Goal: find the biaxial strain in the (001) plane at which the mean nearest-neighbour distance of TaNb3C2N2 (Pmm2) reaches 2.2387 Å, within 0.0006 Å. We run PBEsol calculations in VASP. The setup allows runs at 0, +0.5, +1 and +1.5 % and at no other settings.

We begin with 0 %, which yields 2.2273 Å. The value so far is too low. Since stretching a crystal usually moves its atoms apart, the next run moves to +1 %, which gives 2.2352 Å. Drawing a straight line through the last two points puts the target near +1.44 %. At +1.5 %, the nearest option, we obtain 2.2383 Å. The value is close enough to 2.2387 Å, so the search closes after three runs.